This section searches 13 crystals of space group R-3m that contain fluorine for a crystal with a density of 4.91 g/cm³, allowing a deviation of 0.40 g/cm³. Calculations with PBE in VASP 6.6.1 are carried out for one candidate after another.

Each candidate's mean atomic mass is known beforehand and appears in the following table.

```
candidate  mean atomic mass (u)
Na2ClF                     25.1
Y3Si2F                     57.0
KZnF3                      32.3
K2IF                       56.0
Na2IF                      48.0
Os2F                      133.2
As2F3                      41.4
Si3F2                      24.5
Ta2F                      127.0
Na2BrF                     36.2
Si2F3                      22.6
TaNb3F2                    82.9
V3F                        43.0
```

In earlier results for crystals of space group R-3m that contain fluorine, those with a higher mean atomic mass mostly had a higher density. The search relies on this trend when choosing candidates.

For the first candidate, Si2F3, the calculated density is 2.52 g/cm³. The result lies below the target, so the search turns to V3F, whose mean atomic mass of 43.0 u is higher. Its calculated value is 5.43 g/cm³. A linear estimate from the last two results suggests a mean atomic mass of roughly 39.4 u. The closest remaining candidate is As2F3 (41.4 u), which yields 5.04 g/cm³. This is close enough to the target of 4.91 g/cm³, and the search among the crystals ends here.